Among 11 crystals that contain carbon, a crystal with a maximum zone-centre phonon frequency without LO shift of 685.9 cm⁻¹ is sought, within a tolerance of 8.0 cm⁻¹. Each candidate is calculated in turn, with PET-OMAD-S in UPET 0.3.1.

The table below lists the mean nearest-neighbour distance of the candidates, taken from previous calculations.

<table>
<tr><th>candidate</th><th>mean nearest-neighbour distance (Å)</th></tr>
<tr><td>Ti2WCN2 (P3m1)</td><td>2.110</td></tr>
<tr><td>Nb2SiC (Pmc2_1)</td><td>2.238</td></tr>
<tr><td>In2CS (P3m1)</td><td>2.276</td></tr>
<tr><td>CO2 (P4_32_12)</td><td>1.373</td></tr>
<tr><td>Pb4CCl4 (I4/mmm)</td><td>2.791</td></tr>
<tr><td>ZrHf2C3 (P-3m1)</td><td>2.310</td></tr>
<tr><td>TaNb4CN4 (P-6m2)</td><td>2.206</td></tr>
<tr><td>Cd3Si3B2C2 (P-6m2)</td><td>2.128</td></tr>
<tr><td>TaNbSiC (R3m)</td><td>2.308</td></tr>
<tr><td>Hf2Nb2CN3 (P4mm)</td><td>2.170</td></tr>
<tr><td>ZrTi2C3 (I4/mmm)</td><td>2.130</td></tr>
</table>

In earlier work on crystals that contain carbon, crystals with a larger mean nearest-neighbour distance have mostly shown a lower maximum zone-centre phonon frequency without LO shift. The next candidate is chosen with this in mind. The search began with ZrTi2C3. Its maximum zone-centre phonon frequency without LO shift came out as 674.9 cm⁻¹. The result falls short of the target. The next candidate is therefore Ti2WCN2, whose mean nearest-neighbour distance is smaller at 2.110 Å. Its result was 682.6 cm⁻¹. This identifies the crystal in question, and no further candidates were examined.